# Biaxial strain in the (0001) plane required for a given band gap of Sr2TaBiO6 (R-3)

Calculations with optB88-vdW in CP2K were used to establish at which biaxial strain in the (0001) plane the band gap of Sr2TaBiO6 (R-3) comes to 2.444 eV, with a tolerance of 0.010 eV. Calculations are available only at 0, +1, +2 and +3 %.

The first run, at 0 %, gave 2.565 eV. The first run was made at the extreme end of the available settings, and its result was too high. Only settings on one side therefore remain, and +1 % was taken next. It gave 2.487 eV. A straight line through the last two runs reaches the target at about +1.6 %. The nearest available setting, +2 %, gave 2.415 eV. Neither +1 % nor +2 % gives a result within the tolerance of the target, although 2.444 eV lies between the two. No further settings are available between them. The best result is 2.415 eV, obtained with +2 %, and the target corresponds to about +1.6 % on a straight line between the two results.